Finding the pressure that gives LaRu3Pb2 (P6/mmm) a chosen volume per atom

Sought: the pressure at which LaRu3Pb2 (P6/mmm) has a volume per atom of 20.127 Å³, within 0.040 Å³. Calculations with PBEsol in GPAW. Calculations can be run at 0, 1.5, 3 and 6 GPa and at no other settings.

At 0 GPa: 20.532 Å³. The value so far is too high. Since pressure lowers the volume per atom, the next setting is 1.5 GPa, which gives 20.312 Å³. A straight line through the last two runs reaches the target at about 2.8 GPa. The nearest available setting, 3 GPa, gives 20.104 Å³. The search is complete after three runs, as this result lies within tolerance.